# Selection of a crystal from films with (11-20) faces for a set electron affinity

To identify which of 15 films with (11-20) faces had an electron affinity of 4.943 eV within 0.090 eV, the candidates were calculated individually with LDA in CP2K. These calculations were performed on structures relaxed in advance with PBEsol.

Earlier calculations had already provided the band gap for each candidate, as shown below.

| candidate | crystal structure | film | band gap (eV) |
|---|---|---|---|
| GaInSb2(11-20) | P3m1 | 4.5 Å | 1.25 |
| ZnHg4Te4Se(11-20) | R3m | 6.7 Å | 0.94 |
| Al3In2As5(11-20) | R3m | 8.3 Å | 1.13 |
| Zn3Cd2SeS4(11-20) | R3m | 5.9 Å | 1.89 |
| SiGe2Sn(11-20) | P3m1 | 4.1 Å, H-capped | 2.50 |
| NaSnN(11-20) | P6_3mc | 5.0 Å | 0.36 |
| SiGe3(11-20) | P3m1 | 5.9 Å, H-capped | 1.98 |
| AlInSbAs(11-20) | R3m | 3.9 Å | 0.95 |
| Hg5Si2Ge3S5(11-20) | – | 9 Å, Si at the surface | 0.45 |
| In3AsP2(11-20) | P3m1 | 4.2 Å | 1.63 |
| YScO3(11-20) | R3c | 8.3 Å | 3.53 |
| AlInAsP(11-20) | R3m | 6.1 Å | 0.47 |
| Zn2HgTe3(11-20) | P3m1 | 4.4 Å | 1.99 |
| AlIn2Sb2As(11-20) | P3m1 | 11.1 Å | 0.68 |
| ZnGeN2(11-20) | R3m | 9.5 Å | 0.30 |

For films with (11-20) faces, previous results indicated that the band gap and the electron affinity mostly moved in opposite directions, those with a larger band gap having a smaller electron affinity. This informed the selection. AlInSbAs(11-20) was calculated first, and its electron affinity was found to be 4.086 eV. Being too low, the result led to the choice of ZnGeN2(11-20), a crystal with a smaller band gap of 0.30 eV, which yielded 5.382 eV. A straight line through the last two results put the target at a band gap of about 0.52 eV. Of the candidates left, AlInAsP(11-20) came nearest, at 0.47 eV, and it gave 4.977 eV. This result identified the crystal that had been sought, after three runs.